**Tuning the density of SiGe (Cm) by strain along [010] under uniaxial stress**

To see at which strain along [010] under uniaxial stress SiGe (Cm) attains a density of 3.91 g/cm³, within 0.01 g/cm³, we run a sequence of calculations with Tersoff in LAMMPS 22 Jul 2025. The calculations are limited to a fixed set of settings, namely -2.4, -1.2, 0, +1.2 and +2.4 %, and no values in between are available.

We begin at -1.2 % and obtain 3.96 g/cm³. The value so far is too high. Since stretching a crystal usually lowers its density, the next setting should lie on the side this indicates, and so we take +1.2 %, which gives 3.90 g/cm³. The result is close enough to the target of 3.91 g/cm³, and no further runs are needed. Interpolated between the runs, the exact value of 3.91 g/cm³ would lie near +0.80 %.